# A screen of crystals of three elements for a target formation energy

The search covers 10 crystals of three elements. Its aim is a formation energy of -0.799 eV/atom, within 0.080 eV/atom. Each step is one calculation with PBEsol in the unnamed code. Earlier calculations provide the mean nearest-neighbour distance for all candidates. The table gives them.

| candidate | structure | mean nearest-neighbour distance (Å) |
|---|---|---|
| HfTiC2 | Pmmn | 2.19 |
| Ru4Si3Sn | R3 | 2.44 |
| Ta2GeSn | P3m1 | 2.68 |
| YMgAu | P-62m | 2.85 |
| Ho3ScN4 | Pm-3m | 2.36 |
| Nb2AlN | P6_3/mmc | 2.34 |
| Hg5Se2S3 | Cm | 2.56 |
| NaBF4 | Cmcm | 1.56 |
| SrSeO3 | P2_1/m | 1.89 |
| CuScO2 | R3m | 1.97 |

Earlier results for crystals of three elements show a trend. Those with a larger mean nearest-neighbour distance mostly have a higher formation energy. This guides the choice of candidate.

For CuScO2, the first candidate, the formation energy is -2.089 eV/atom. The target is higher. Hence Ru4Si3Sn is tried, whose mean nearest-neighbour distance is larger at 2.44 Å. Its value is -0.466 eV/atom. The linear estimate from the last two results is a mean nearest-neighbour distance of roughly 2.34 Å. Nb2AlN, with 2.34 Å, is the closest of those left, and its result is -0.826 eV/atom. This crystal is the one that was looked for.